Which of 12 crystals that contain chlorine has a formation energy of -0.4447 eV/atom, within 0.0500 eV/atom? We calculate the formation energy one candidate at a time with PET-OMat-S in UPET. From earlier calculations we already know the mean nearest-neighbour distance of each candidate:

| candidate | mean nearest-neighbour distance (Å) |
|---|---|
| Cs2InBiBr4Cl2 (I4/mmm) | 3.1010 |
| Cs2ZrPCl (P-6m2) | 3.0946 |
| TiBrCl (Imma) | 2.7696 |
| Cs2Au2Br5Cl (Fmm2) | 2.7494 |
| Au2BrCl (P3m1) | 2.4320 |
| Hg2PCl (P3m1) | 2.5782 |
| Li4PCl (R-3m) | 2.4517 |
| Rb5H4Cl (I4/mmm) | 2.9348 |
| SrCl2 (fluorite) | 3.0508 |
| Na4MnNiCl8 (P2/m) | 2.5706 |
| Hf4Si4P2ICl (I4mm) | 2.6792 |
| Cu2BrCl (P3m1) | 2.3714 |

Among crystals that contain chlorine, a larger mean nearest-neighbour distance has mostly gone with a lower formation energy in earlier results, which helps us decide what to try. The search begins with Li4PCl, which gives -1.0261 eV/atom. With the result below the target, the next choice is Cu2BrCl, which has a smaller mean nearest-neighbour distance of 2.3714 Å. Its result is -0.4289 eV/atom. With this result within the tolerance, we have found our crystal after two runs in total.